Using PBE+D3(BJ) in VASP, we seek the strain along [0001] under uniaxial stress for which the band gap of WMoS4 (P-6m2) comes to 1.01 eV, allowing a tolerance of 0.01 eV. Only the settings 0, +1.2, +2.4 and +3.6 % were available for the calculations, and any answer must be drawn from them.

Starting at 0 %, the calculation returns 0.82 eV. With the first run at a limit of the range and its value too low, the search could move in one direction only. It turned next to +2.4 %, and the result was 0.95 eV. A linear estimate from the last two runs points to about +3.5 %, so we run at +3.6 %, the closest available setting, and obtain 1.01 eV. This lies within the tolerance, so the search ends here.